In this search, the setting that changes is the biaxial strain in the (11-20) plane, and the goal is a band gap of 1.821 eV for AlP (wurtzite), within 0.040 eV. All runs use r2SCAN in GPAW 26.7.0. The calculations can only be carried out at a fixed set of settings, namely -3.6, -2.4, -1.2 and 0 %.

At 0 %, the starting point, the result is 2.309 eV. The first run already used a setting at one end of the available range, and its result came out too high. That leaves only settings on one side to try, so the next run uses -1.2 %. It gives 2.058 eV. The last two points, joined by a straight line, suggest about -2.3 %. So the next run is at -2.4 %, the nearest setting, with a result of 1.801 eV. The value now falls within the accepted range around the target, so the search is complete after three runs.